## Which of the crystals of three elements reaches the wanted formation energy

Target: a formation energy of 0.338 eV/atom ± 0.080 eV/atom, among 11 crystals of three elements. Each formation energy is calculated individually with PBEsol in GPAW. The mean nearest-neighbour distance of each candidate is known from earlier calculations:

\begin{tabular}{lrr}
\hline
candidate & structure & mean nearest-neighbour distance (Å) \\
\hline
TiCoP & half-Heusler & 2.3370 \\
BaSr2O3 & P-3m1 & 2.6124 \\
MgNiO2 & R-3m & 2.0892 \\
Co2NiSi6 & P-3m1 & 2.2908 \\
MnCoPd2 & C2/m & 2.6294 \\
TaSbO5 & Pmmm & 1.9347 \\
TaRh6Mo & P-6m2 & 2.6888 \\
Sn4SeS7 & R3m & 2.5804 \\
Cu3Te2Se & P-6m2 & 2.4639 \\
Zr2SiGe & C2/m & 2.7218 \\
HgMo4Pb & C2/m & 2.7330 \\
\hline
\end{tabular}

The choice of candidate follows a trend seen in earlier results for crystals of three elements: a larger mean nearest-neighbour distance mostly comes with a higher formation energy.

Starting with TaRh6Mo, we obtain a formation energy of -0.434 eV/atom.

Since the value is too low, we choose HgMo4Pb, whose mean nearest-neighbour distance is larger at 2.7330 Å. The result is 0.378 eV/atom.

This crystal meets the target of 0.338 eV/atom within tolerance, so the search stops.